Reaching a target mean nearest-neighbour distance in In8Te2Se3S3 (P3m1) by varying the share of In replaced by Al

The task is to find the share of In replaced by Al that brings the mean nearest-neighbour distance of In8Te2Se3S3 (P3m1) to 2.56 Å, within 0.01 Å. Each run is a PBE+D3(BJ)+SOC calculation in the unnamed plane-wave code. Runs are available only at 0, 12.5, 50, 75 and 100 %.

The starting point is 75 %. There the value is 2.51 Å.

This value is too low. One run does not show which way to go. So a second run is made at 50 %, and it gives 2.56 Å.

The result is close enough to 2.56 Å. The search is complete after two runs.